# Finding the volume per atom that gives Se (Pm-3m) a target pressure

Target: a pressure of 6.2 GPa for Se (Pm-3m), give or take 0.8 GPa. The setting to find is the volume per atom. Calculations are done with RPBE in the unnamed plane-wave code. The available settings are 20.486, 21.417, 22.201, 22.349, 23.28, 23.281, 24.211, 25.142 and 26.073 Å³. There are no runs at any other setting.

At 23.281 Å³, the result is 0.0 GPa. The value so far is too low. Since a smaller volume means a higher pressure, the next setting to try is 22.349 Å³, on the side that this points to. It gives 3.0 GPa. A straight line through the last two runs reaches the target at about 21.355 Å³. The nearest available setting is 21.417 Å³, which gives 6.6 GPa. That is close enough to 6.2 GPa, within the tolerance, so the search ends after three runs.